We searched 11 crystals of space group Pmn2_1 for one with a formation energy of 0.9491 eV/atom (within 0.0300 eV/atom). Candidates were calculated one after another with PBEsol in GPAW 26.7.0. The table below gives the known mean atomic mass of each candidate.

```
candidate  mean atomic mass (u)
InNi2Bi                     110
Hf2GaSi                     114
GePb2C                      125
FeCo2WP2                     70
AlCuRu2                      73
AlCuS2                       39
Co2W2BP                      88
Ru2AsP                       77
CdCu2SiO4                    41
AlCuTe2                      86
AlCuSe2                      62
```

We used a trend from earlier results for crystals of space group Pmn2_1: those with a higher mean atomic mass mostly have a higher formation energy. First calculated was Ru2AsP, with a formation energy of −0.4388 eV/atom. The result fell short of the target, so we went to GePb2C, whose mean atomic mass of 125 u is higher. It gave 0.9368 eV/atom. So this was the crystal in question, found after two runs.